Finding a wanted volume per atom among crystals of space group Im-3 that contain oxygen

Using PBE+U in VASP 6.6.1, the volume per atom is calculated for candidates from a set of 12 crystals of space group Im-3 that contain oxygen, one after another, until one reaches 10.60 Å³ within 0.05 Å³. The table lists each candidate together with its mean atomic mass, which is already known.

| candidate | mean atomic mass (u) |
|---|---|
| TbCo7O12 | 38.17 |
| BaMn4Co3O12 | 36.29 |
| LiMn3Ni4O12 | 29.93 |
| NaMn3Ru4O12 | 39.20 |
| CaMn3Ir4O12 | 58.29 |
| Cr3Sn4PbO12 | 51.50 |
| MgTi4Co3O12 | 29.23 |
| KMn4Fe3O12 | 30.92 |
| V4Mn3TlO12 | 38.25 |
| Mn7PbO12 | 39.19 |
| LiMn4Fe3O12 | 29.31 |
| CaMn3Ge4O12 | 34.37 |

In earlier results for crystals of space group Im-3 that contain oxygen, those with a higher mean atomic mass mostly had a larger volume per atom. The search relies on this trend when choosing candidates.

The first calculation is made for CaMn3Ge4O12 and yields 10.36 Å³.

The result lies below the target, so the search turns to BaMn4Co3O12, whose mean atomic mass of 36.29 u is higher. Its calculated value is 10.63 Å³.

That result is within the tolerance, so this is the crystal that was sought.